Among 14 crystals of space group P-43m, we searched for one with a volume per atom of 30.2 Å³ to within 0.9 Å³. Each candidate was calculated in turn with PBE as implemented in VASP 6.6.1.

For all candidates, the mean atomic mass is known in advance, as listed below.

\begin{tabular}{lr}
\hline
candidate & mean atomic mass (u) \\
\hline
Ba4Er & 143.32 \\
Al3BAs4 & 48.93 \\
Al4N3 & 21.42 \\
SiGe7 & 67.06 \\
CdTe4 & 124.56 \\
ZnBe3Se4 & 51.04 \\
Sr3Sc4Ta & 77.95 \\
Mg4Se & 35.24 \\
Ag4O3 & 68.50 \\
ScH5 & 8.33 \\
Ga4AsN3 & 49.48 \\
HoS4 & 58.63 \\
Bi4F & 170.98 \\
Cd3HgSe4 & 106.71 \\
\hline
\end{tabular}

Earlier results for crystals of space group P-43m show that those with a higher mean atomic mass mostly have a larger volume per atom. This trend guides the choice of candidates. We started with Al4N3, which gave 12.0 Å³. With the result below the target, we turned to Cd3HgSe4, whose mean atomic mass of 106.71 u is higher. It yielded 30.1 Å³. It is therefore the crystal that was looked for. The search required two runs.